**Adjustment of pressure to reach a target lattice parameter c in TiTa2NbN4 (P2/m)**

To establish the pressure that gives TiTa2NbN4 (P2/m) a lattice parameter c of 5.3824 Å, within 0.0020 Å, a series of PBE calculations is run in CP2K. Calculations are available only at 0, 1.5, 3 and 6 GPa.

The first run, at 3 GPa, gives 5.3653 Å.

Pressure usually shortens the lattice parameters, as is known. As the value so far is too low, the search continues with 1.5 GPa, which produces 5.3738 Å.

A straight line through the last two runs reaches the target at about 0.0 GPa. The nearest available setting lies at 0 GPa, where the result is 5.3825 Å.

The value is thus close enough to the target of 5.3824 Å, and the search concludes.